Among 11 sheets that contain sulfur, a crystal with an ionisation energy of 6.467 eV, within 0.040 eV, was sought. The ionisation energy was calculated for one candidate at a time with HSE06@PBE in GPAW. All crystal structures were relaxed beforehand with PBE+D3(BJ). The band gap of each candidate, taken from earlier calculations, is listed below.

| candidate | form | band gap (eV) |
|---|---|---|
| ZrHf2S6 | 4 layers | 1.93 |
| Bi2Te2S | 3 layers | 0.69 |
| GaInSeS | turned 180°, Se over a hollow | 1.85 |
| Hf4Se5S3 | single layer | 1.47 |
| ZrHf3Se4S4 | single layer | 1.54 |
| GeSnS4 | single layer | 1.74 |
| Zr3HfS8 | single layer | 2.08 |
| ZrHfSeS3 | 2 layers | 1.63 |
| Hf3Se5S | 2 layers | 1.27 |
| ZrS2 | 4 layers | 1.87 |
| WMo3S8 | single layer | 2.41 |

For sheets that contain sulfur, earlier results indicate that the ionisation energy tends to be higher when the band gap is larger. This was used to select the next candidate. The search starts with Bi2Te2S, which gives 5.148 eV. This is below the target, so a crystal with a larger band gap was chosen next: GeSnS4, whose band gap is 1.74 eV. It gives 7.064 eV. A straight line through the last two points reaches the target at a band gap of about 1.41 eV. Among the candidates not yet calculated, Hf4Se5S3 (1.47 eV) is closest and yields 6.131 eV. Linear estimate: a band gap of about 1.57 eV. Nearest remaining candidate: ZrHf3Se4S4, with 1.54 eV. Result: 6.197 eV. To raise the result, a candidate with a larger band gap was selected: ZrHfSeS3, with 1.63 eV. It gives 6.468 eV. This crystal is the one sought, and the search ends after five runs.